InAgBi (Imm2): mean nearest-neighbour distance as a function of strain along [010] under uniaxial stress

A search was made for the strain along [010] under uniaxial stress that brought the mean nearest-neighbour distance of InAgBi (Imm2) to 3.1110 Å, within 0.0008 Å, using calculations with r2SCAN in VASP. The calculations were restricted to -2, -1, 0, +1 and +2 %, and no other settings were available.

The initial setting was +2 %, for which 3.1274 Å was obtained. The current value was too high, and because stretching a crystal usually moves its atoms apart, the search turned to the side this implied. At +1 % the result was 3.1228 Å.

A straight line through the last two results reached the target at about -1.6 %. The nearest available setting was -2 %, which gave 3.1108 Å. The value was within the tolerance, so the search concluded after three runs.